This experiment searches 8 crystals that contain palladium for a density of 9.17 g/cm³, with a tolerance of 0.20 g/cm³. The density of each candidate is obtained separately with r2SCAN in VASP 6.6.1.

For each candidate the mean atomic mass is known in advance. The table gives these values.

| candidate | mean atomic mass (u) |
|---|---|
| PdPtSiGe (Pmc2_1) | 101 |
| AuPd (CsCl type) | 152 |
| NiPdSiGe (Pmn2_1) | 66 |
| InPd (WC type) | 111 |
| Cs2Pd2PtS4 (Fmmm) | 89 |
| CoPd3Ge2 (Amm2) | 87 |
| NbPdW2Si5 (Cm) | 79 |
| ZrVPd2Si4 (Pmmm) | 58 |

For crystals that contain palladium, previous results show that the density is mostly higher where the mean atomic mass is higher. The next candidate is chosen with this in mind.

1. Candidate 1: NiPdSiGe. Result: 7.82 g/cm³.
2. Too low. Moving to a higher mean atomic mass, the search takes NbPdW2Si5, whose mean atomic mass is 79 u, and obtains 9.15 g/cm³.

This is the crystal that was sought, and the search ends.